Solution: choosing among crystals of space group P-4m2 by elastic constant C13

Out of 11 crystals of space group P-4m2, we want the one with an elastic constant C13 of 45 GPa, within 1 GPa. Calculations use PET-MAD-S 1.6 in UPET 0.3.1 and treat one candidate at a time.

Before starting, it helps to collect what earlier calculations tell us about the volume per atom of each candidate:

```
candidate    volume per atom (Å³)
GaAlSb2                      29.2
Y3AgAs2Te2                   31.5
Ba2CdSe2F2                   25.1
In3AgSb2Te2                  34.5
SiSn2Pb                      32.6
Al3Ga3Ag2                    16.5
GaAlAs2                      22.9
In4Sb3N                      28.9
GaAlN2                       10.9
GaInBiAs                     30.1
GaAlP2                       20.4
```

What we know from crystals of space group P-4m2 is that a larger volume per atom tends to come with a lower elastic constant C13. The choice of candidates follows from this.

We start with Al3Ga3Ag2 and obtain 64 GPa. That is too high, so the next candidate has a larger volume per atom: GaAlP2, with 20.4 Å³. It gives 58 GPa. Fitting a straight line to the last two results points to a volume per atom of about 28.8 Å³. The nearest candidate left is In4Sb3N with 28.9 Å³, and we find 45 GPa. This crystal matches the target of 45 GPa, and the search ends after three runs.